This search identifies, among 13 films that contain zinc, a crystal whose work function equals 5.55 eV within 0.08 eV, calculating one candidate at a time (LDA, VASP 6.6.1).

From earlier calculations, the candidates have the following mean nearest-neighbour distances:

```
candidate          crystal structure                     film  mean nearest-neighbour distance (Å)
MgZnO2(010)                     Cmmm                    3.9 Å                                1.893
MnZn2Ni(110)                  P4/mmm                    3.7 Å                                2.422
Li3Mg2Zn5(001)                     –   7 Å, Mg at the surface                                2.573
Zn2Hg3Pd5(110)                     –  11 Å, Zn at the surface                                2.680
TmZn(110)                  CsCl type                    4.9 Å                                2.857
Li3Zn5Cd2(001)                     –   7 Å, Cd at the surface                                2.593
ZnGaNiBi(11-20)                 P3m1                    6.1 Å                                2.424
LaDyZnCd(110)                  F-43m                    5.2 Å                                2.955
ZnSnP2(110)                    I-42d                    5.9 Å                                2.360
Mg2ZnO3(100)                  P2_1/m                   10.2 Å                                1.965
ZnSnSb2(110)                   I-42d                    8.8 Å                                2.642
ZnAl4Pt(100)                    I422                    9.2 Å                                2.504
Zn3Al8In4Pt3(100)                  –   9 Å, In at the surface                                2.555
```

Guided by earlier results, in which films that contain zinc with a larger mean nearest-neighbour distance mostly show a smaller work function, the search proceeds accordingly.

The calculation begins with TmZn(110) and yields 3.38 eV.

Too low. A smaller mean nearest-neighbour distance is needed, so Mg2ZnO3(100) (mean nearest-neighbour distance 1.965 Å) is calculated, giving 5.53 eV.

This crystal is the one sought, and the search ends.